Our task is to find, among 15 crystals of space group Cm, a crystal whose maximum zone-centre phonon frequency without LO shift is 227.8 cm⁻¹, within 30.0 cm⁻¹. We use PBE in VASP and calculate one candidate after another.

Earlier calculations give us the bulk modulus of every candidate, listed here:

```
candidate	bulk modulus (GPa)
ZnCd2Te3	37.37
Nb2AsP	174.34
Sc2AlInN4	195.36
Sc2TiSiO7	141.13
AlGa2InSb4	42.96
Cd2Hg2Te3Se	36.26
La4S5O	62.44
Al2AsP	74.67
YAlIn2N4	127.56
GeSnS2	35.07
Sc2SiGeO7	143.73
SnPb2SeS2	39.28
Al3SbAsP	64.52
In3AsPN	67.49
MgBe3O4	170.50
```

Earlier results for crystals of space group Cm show that those with a higher bulk modulus mostly have a higher maximum zone-centre phonon frequency without LO shift. We use this to guide our choice. We begin with Sc2TiSiO7, and the result is 973.6 cm⁻¹. Since the result is too high, the next candidate should have a lower bulk modulus. We take GeSnS2 (35.07 GPa) and get 236.6 cm⁻¹. This crystal meets the target of 227.8 cm⁻¹, so no more candidates need to be checked. In total the search took two runs.